Using PBE in VASP, we vary the pressure for Li2S (antifluorite) until its volume per atom comes to 12.6 Å³, within 0.1 Å³. The set of possible settings is limited to 0, 5, 10, 15 and 20 GPa.

Our first run is at 0 GPa. It yields 15.5 Å³. So far the result is too high, and pressure lowers the volume per atom. That points to 10 GPa as the next setting. It gives 13.0 Å³. The last step went the right way but not far enough, so we go further, to 20 GPa. It gives 11.7 Å³. From the last two runs, a linear estimate places the target at about 13.1 GPa. At 15 GPa, the nearest available setting, we obtain 12.3 Å³. No setting meets the target of 12.6 Å³. The neighbouring settings 10 GPa and 15 GPa give results on either side of it, but neither falls within the tolerance. The closer one is 15 GPa, with 12.3 Å³. A straight line between the two results reaches the target at about 12.9 GPa.